Calculations with PET-OMAD-S, run in UPET, are used to find the share of Ti replaced by Hf that brings the heat capacity at 300 K of TiB2 (P6/mmm) to 15.59 J/(K·mol of atoms), allowing 0.10 J/(K·mol of atoms) either way. Any answer has to come from a short list, since runs are available at 0, 33.3, 66.7 and 100 % and nowhere in between.

The opening run is made at 0 % and returns 14.79 J/(K·mol of atoms). The search began at an extreme setting, and the result came out too low. That leaves settings on one side only. Trying 66.7 % next gives 16.25 J/(K·mol of atoms). On a straight line through the last two points, the target falls at about 37 %. The closest setting we can use is 33.3 %, and it yields 15.58 J/(K·mol of atoms). The result is within the tolerance, so the search finishes after three runs.